Here we search 10 single layers that contain oxygen for one with an ionisation energy of 5.37 eV, accepting a deviation of 0.10 eV. The calculations, made one candidate at a time, use HSE06 in VASP. It should be mentioned that the crystal structures were taken from an earlier relaxation with PBEsol.

Before we begin, it is helpful to see the band gap of each candidate. The values in the table come from earlier calculations.

```
candidate	band gap (eV)
P2O3	5.4
Rb2O	0.9
ZnGa2O4	2.3
ZrSnO4	4.3
MgH2O2	4.7
Ge2Sn2Se5O3	0.4
Sn4S3O	2.2
BiBrO	3.4
CrOF	4.1
ZrHfO4	6.2
```

Within single layers that contain oxygen, earlier results show that the ionisation energy is mostly higher when the band gap is larger. This observation guides the choice that follows.

A first calculation is made for CrOF. The result is 8.41 eV.

This is too high, so we next choose a crystal with a smaller band gap: Rb2O, whose band gap is 0.9 eV. It gives 2.05 eV.

Assuming a straight line through the two most recent points, the target should correspond to a band gap of about 2.6 eV. We therefore calculate ZnGa2O4, whose band gap of 2.3 eV is closest, and obtain 6.70 eV.

From a straight line through the last two results we estimate a band gap of about 1.9 eV. The best match among the remaining crystals is Sn4S3O (2.2 eV), for which we find 5.31 eV.

This is the crystal we were looking for, and the search ends here after four runs.